TiN (rock salt): determination of the biaxial strain in the (001) plane that yields a specified density

Calculations with PBEsol in VASP were used to establish at which biaxial strain in the (001) plane the density of TiN (rock salt) comes to 5.52 g/cm³, with a tolerance of 0.01 g/cm³. Only the settings -1.5, -0.75, 0, +0.75 and +1.5 % can be used for the runs.

The search was started at -1.5 %, where a value of 5.65 g/cm³ was obtained.

As the result is too high and stretching a crystal usually lowers its density, the search was moved accordingly. With -0.75 %, 5.59 g/cm³ was obtained.

A linear estimate from the last two results places the target near +0.12 %. The closest available setting is 0 %, which gave 5.52 g/cm³.

This is within the tolerance of the target, and the search was ended after three runs.